The volume per atom of Cd6TeSe3S2 (Pm) was calculated with LAMMPS at the Stillinger-Weber level for several values of the strain along [001] under uniaxial stress, until a value of 27.467 Å³ was reached within 0.020 Å³. The available settings are restricted to -1.6, -0.8, 0, +0.8 and +1.6 %.

The first calculation, performed at -1.6 %, yielded 27.425 Å³.

The value obtained so far was too low. Since stretching a crystal usually gives it more volume, the search moved to -0.8 %, which gave 27.543 Å³. The target of 27.467 Å³ falls between the results obtained with -1.6 % and -0.8 %, which are neighbouring settings, yet neither result lies within the tolerance. The nearer value, 27.425 Å³, corresponds to -1.6 %. An estimate of approximately -1.32 % is obtained by linear interpolation.